The question is which of 8 crystals of space group Ibam has a band gap of 3.708 eV, within 0.200 eV. The band gap is calculated for one candidate at a time with PBE+D3(BJ) in VASP.

For each candidate, the formation energy is already known from earlier calculations:

| candidate | formation energy (eV/atom) |
|---|---|
| BeCl2 | -1.48 |
| BeBr2 | -1.18 |
| GeS2 | -0.38 |
| SiSe2 | -0.38 |
| SiS2 | -0.74 |
| MgSiO3 | -2.83 |
| BeI2 | -0.80 |
| GeSe2 | -0.18 |

Earlier results for crystals of space group Ibam show that those with a higher formation energy mostly have a smaller band gap, and this guides the choice. First in line is GeS2, whose band gap is 1.702 eV. This is too low, so a crystal with a lower formation energy is next: BeBr2, with -1.18 eV/atom. It gives 5.337 eV. The last two results, joined by a straight line, point to a formation energy near -0.82 eV/atom. Next is BeI2, whose formation energy of -0.80 eV/atom is closest, and it gives 3.766 eV. Its value matches the target of 3.708 eV within the tolerance, so the search ends here.